**Finding the pressure that gives CaS (rock salt) a chosen minimum direct gap**

At what pressure does the minimum direct gap of CaS (rock salt) come to 3.641 eV, give or take 0.008 eV? This search answers the question with r2SCAN calculations run in VASP 6.6.1. Runs are available at 0, 1.5, 3 and 6 GPa and at no other settings.

We begin at 6 GPa and obtain 3.481 eV. With the starting setting at the edge of what is available and its result below the target, the search can only proceed in one direction. It moves to 1.5 GPa, where the calculation returns 3.598 eV.

Fitting a straight line through the last two runs, we expect the target near -0.2 GPa. The closest setting available is 0 GPa, and there the result is 3.636 eV. With this result inside the tolerance, we stop after three runs.